### Determination of the biaxial strain in the (001) plane that sets the mean nearest-neighbour distance of Mg2TiSn3O10 (Cm)

Target: a mean nearest-neighbour distance of 2.012 Å for Mg2TiSn3O10 (Cm), within 0.001 Å. Variable: biaxial strain in the (001) plane. Method: MACE-MPA-0 in MACE 0.3.16. Only the settings 0, +0.75, +1.5 and +2.25 % are accessible to the calculations.

Starting point: 0 %, with a result of 1.997 Å. The current value is too low. Since stretching a crystal usually moves its atoms apart, the next run moves to +0.75 %, which gives 2.004 Å. A straight line through the two latest results gives about +1.61 %. The nearest setting that can be used is +1.5 %. It gives 2.012 Å. The result matches 2.012 Å within the tolerance. The search ends here.